We look for a crystal among 12 crystals of space group Immm that contain oxygen whose band gap is 3.4 eV, to within 0.1 eV. Each candidate is calculated in turn with PBEsol, using CP2K.

The table below gives the formation energy of the candidates, as obtained in earlier calculations.

```json
[
  {"candidate": "Hf3SiO8", "formation energy (eV/atom)": -3.343},
  {"candidate": "Zr2HfO6", "formation energy (eV/atom)": -3.554},
  {"candidate": "SiGe3O8", "formation energy (eV/atom)": -1.886},
  {"candidate": "Sc2TaN3O", "formation energy (eV/atom)": -1.717},
  {"candidate": "TaAl2N3O", "formation energy (eV/atom)": -0.672},
  {"candidate": "ZrSi2SnO8", "formation energy (eV/atom)": -2.452},
  {"candidate": "Hf2SiGeO8", "formation energy (eV/atom)": -2.828},
  {"candidate": "Lu2TaN3O", "formation energy (eV/atom)": -1.836},
  {"candidate": "PdPb2O3", "formation energy (eV/atom)": -0.809},
  {"candidate": "SrZn2O3", "formation energy (eV/atom)": -1.874},
  {"candidate": "Y2TaN3O", "formation energy (eV/atom)": -1.947},
  {"candidate": "SnPbBr2O", "formation energy (eV/atom)": -1.090}
]
```

In earlier results for crystals of space group Immm that contain oxygen, crystals with a higher formation energy were mostly found to have a smaller band gap. This is taken into account when selecting the next candidate.

Starting with Hf2SiGeO8, we obtain a band gap of 1.5 eV. This is too low, so a crystal with a lower formation energy is next: Zr2HfO6, whose formation energy is -3.554 eV/atom. It gives 3.4 eV. Since this is within the tolerance of the target, no further crystals need to be examined.